This search looks among 12 crystals of space group Cmm2 for a maximum zone-centre phonon frequency without LO shift of 336.9 cm⁻¹, within 20.0 cm⁻¹, calculating one candidate at a time with PBEsol in VASP 6.6.1.

The table below lists the bulk modulus of each candidate, taken from earlier calculations.

```
candidate     bulk modulus (GPa)
BeCd3Se2S2                  63.0
TaWMo2Si8                  215.2
Zn3PbSe2S2                  48.1
SiGeSn2O8                  217.8
Hf2GeSnO8                  216.7
Si5Sn2C                     87.2
Zn2Cd3Hg3Se8                56.0
HfSiSn2O8                  221.4
SiGePb2O8                  178.3
HfGe2SnO8                  214.4
TaNbW2O8                   275.0
TaAg3Te2Se2                 24.5
```

In earlier results for crystals of space group Cmm2, crystals with a higher bulk modulus mostly show a higher maximum zone-centre phonon frequency without LO shift, and the candidates are chosen accordingly.

1. Starting with BeCd3Se2S2, the maximum zone-centre phonon frequency without LO shift comes out as 481.7 cm⁻¹.
2. Too high. Next comes TaAg3Te2Se2, whose bulk modulus is lower at 24.5 GPa, and it gives 252.2 cm⁻¹.
3. A straight line through the last two results puts the target at a bulk modulus of about 38.7 GPa. Of those left, Zn3PbSe2S2 comes nearest (48.1 GPa), and it gives 324.8 cm⁻¹.

This matches the target of 336.9 cm⁻¹ within the tolerance, and after three runs the crystal sought has been found.